## Searching crystals that contain lanthanum for a given bulk modulus

Which of 15 crystals that contain lanthanum has a bulk modulus of 67.2 GPa, within 6.0 GPa? The bulk modulus was calculated for one candidate at a time with r2SCAN in VASP.

The table below gives, for each candidate, the formation energy obtained in earlier calculations.

| candidate | formation energy (eV/atom) |
|---|---|
| LaYSi2O7 (C2) | −3.52 |
| La2O3 (P-3m1) | −3.76 |
| LaPtSb (half-Heusler) | −1.31 |
| La3Pb (Cu3Au type) | −0.49 |
| LaTlS2 (R-3m) | −1.76 |
| LaHg (CsCl type) | −0.58 |
| LaSnPb2 (P4/mmm) | −0.56 |
| LaCuO3 (cubic perovskite) | −2.28 |
| LaScAl4 (F-43m) | −0.48 |
| LaCd (CsCl type) | −0.38 |
| ThLaAg4 (P6/mmm) | −0.22 |
| LaAlO3 (R-3c) | −3.69 |
| AcLa3 (Cu3Au type) | 0.01 |
| La3In (Cu3Au type) | −0.39 |
| LaGaO3 (cubic perovskite) | −2.97 |

Within crystals that contain lanthanum, the formation energy and the bulk modulus have mostly moved in opposite directions in earlier results, those with a higher formation energy having a lower bulk modulus. The next candidate is chosen accordingly. For LaScAl4, the first candidate, the calculated bulk modulus is 78.3 GPa. To lower the result, a candidate with a higher formation energy is needed. ThLaAg4, at −0.22 eV/atom, gives 69.6 GPa. This crystal meets the target within the tolerance and is the one sought.